For TiSi3O8 (Cmmm) we set out to find the biaxial strain in the (100) plane at which its density reaches 4.240 g/cm³, within 0.008 g/cm³, by calculation with PBEsol in VASP. Only the settings -2.4, -1.6, -0.8 and 0 % were available for runs, and no values between them have been computed.

Our starting point was -2.4 %, where the calculation gave 4.406 g/cm³. Since stretching a crystal usually lowers its density, and the value found so far was too high, the search shifted to -1.6 %, where the result was 4.350 g/cm³. From a linear estimate based on the last two runs we expected the target at about -0.03 %, so we ran at 0 %, the closest setting available, and obtained 4.243 g/cm³. That is close enough to the target of 4.240 g/cm³, and no further runs were needed.